The aim here is to find the pressure at which MgSnO2 (Pm) attains a lattice parameter a of 4.692 Å, to within 0.010 Å. The answer comes from calculations with PBE+D3(BJ), run in VASP 6.6.1. Within this study, a crystal can be computed at 0, 2.5, 5 and 7.5 GPa only.

Starting at 0 GPa gives a value of 4.934 Å. It is well established that pressure usually shortens the lattice parameters. As the current result was too high, the setting 5 GPa was the sensible next choice, and it returned 4.749 Å. Drawing a straight line through the last two points places the target near 6.5 GPa. The run is made at 7.5 GPa, the nearest possible setting, and returns 4.696 Å. This meets the target within the tolerance, and three runs were needed in all.